Choice of the biaxial strain in the (110) plane for a given volume per atom of Ba2TiSnO6 (P4/mmm)

The aim is to find the biaxial strain in the (110) plane at which Ba2TiSnO6 (P4/mmm) has a volume per atom of 13.551 Å³, to within 0.050 Å³. Calculations use PET-OMAD-S in UPET. Only the settings -3, -1.5, 0, +1.5 and +3 % can be used.

A first calculation at 0 % yields 13.300 Å³.

So far the value is too low. We know that stretching a crystal usually gives it more volume. The search therefore moves to +3 % and obtains 13.850 Å³.

A linear estimate from the last two runs puts the target near +1.4 %. We run at +1.5 %, the closest setting, and get 13.570 Å³.

This lies within the tolerance. The search stops here, after three runs.

All runs described above are listed here in order.

```
strain (%),volume per atom (Å³)
0,13.300
3,13.850
1.5,13.570
```